Among 13 crystals of three elements, which has a density of 9.93 g/cm³? We accept a deviation of 0.20 g/cm³. The density comes from PBEsol calculations in VASP, one candidate at a time. As a guide, here is the known mean atomic mass of every candidate.

| candidate | mean atomic mass (u) |
|---|---|
| Ge6SeS5 (P-3m1) | 56.3 |
| FeCo2Pt (C2/m) | 92.2 |
| MgMnTe2 (Cm) | 83.6 |
| BaPd2As2 (Fmmm) | 100.0 |
| Cd3WN4 (Pmn2_1) | 72.1 |
| ZnCdP4 (F222) | 50.3 |
| Ru2SiSn (P2_1) | 87.2 |
| Zr3W2Si3 (P6_3/mcm) | 90.7 |
| MgCd2Se3 (I-4m2) | 81.0 |
| TaV4C5 (I4/mmm) | 44.5 |
| Hg2TeSe (P4/mmm) | 151.9 |
| FeCo2Pd (Pmm2) | 70.0 |
| LiInO2 (P4/mmm) | 38.4 |

Earlier results on crystals of three elements show mean atomic mass and density rising together in most cases. So a higher mean atomic mass points to a higher density.

TaV4C5 is tried first. Its density is 7.94 g/cm³.

That is too low. So we take a crystal with a higher mean atomic mass: FeCo2Pd, at 70.0 u. It gives 9.88 g/cm³.

This is the crystal we looked for.